This search runs through 10 crystals that contain lead one by one. It stops at a transverse speed of sound of 1.650 km/s, within 0.050 km/s. All calculations use MACE-MPA-0 in MACE. The mean nearest-neighbour distance of every candidate is known from earlier calculations. It is listed below.

| candidate | structure | mean nearest-neighbour distance (Å) |
|---|---|---|
| SrHf2PbO6 | Pmm2 | 2.17 |
| KPbCl3 | cubic perovskite | 3.09 |
| HfNbPb2O6 | P4/mmm | 2.23 |
| ZrSiPb2O6 | Amm2 | 1.92 |
| Sr2RuPbO6 | P4/mmm | 2.19 |
| Rh3Pb2Te2 | R-3m | 2.73 |
| SnPb5Te6 | C2/m | 3.25 |
| ZnCoCu4Pb2Se8 | Amm2 | 2.44 |
| BaHf2PbO6 | Pmm2 | 2.20 |
| HfTi2Pb3O9 | P-3m1 | 2.12 |

Earlier results for crystals that contain lead show a trend. Those with a larger mean nearest-neighbour distance mostly have a lower transverse speed of sound. This guides the choice. First up: Sr2RuPbO6, with a calculated transverse speed of sound of 2.978 km/s. Too high. KPbCl3, with a larger mean nearest-neighbour distance of 3.09 Å, comes next. It yields 1.616 km/s. This is the crystal sought. The search ends after two runs.